## Crystals of space group Pmm2 that contain oxygen screened by band gap

Which of 11 crystals of space group Pmm2 that contain oxygen has a band gap of 2.3 eV, within 0.1 eV? The band gap is calculated with PBEsol in GPAW, one candidate at a time. The structures come from an earlier relaxation with r2SCAN.

The candidates and their known mean atomic masses are as follows.

```
candidate	mean atomic mass (u)
LiTi2AlO6	22.57
RuPbBi2O6	82.22
TaFePb2O6	74.72
TaPb2BiO6	90.03
Sc2NbPb4BiO12	70.63
Hf2TiMoO8	52.40
ZrHfSn2O8	52.93
LiHf2AlO6	48.69
Sr2HfTiO6	49.76
Ba2CdGeO5	59.97
BaSrHfTiO6	54.73
```

In crystals of space group Pmm2 that contain oxygen, as earlier results show, the band gap mostly falls as the mean atomic mass rises: a higher mean atomic mass goes with a smaller band gap. This guides the search. The search starts with Sc2NbPb4BiO12, which gives 0.9 eV. The value lies below the target, so the next candidate needs a lower mean atomic mass. LiHf2AlO6, with 48.69 u, gives 2.2 eV. The result meets the target value 2.3 eV. This crystal is the one sought, found after two runs.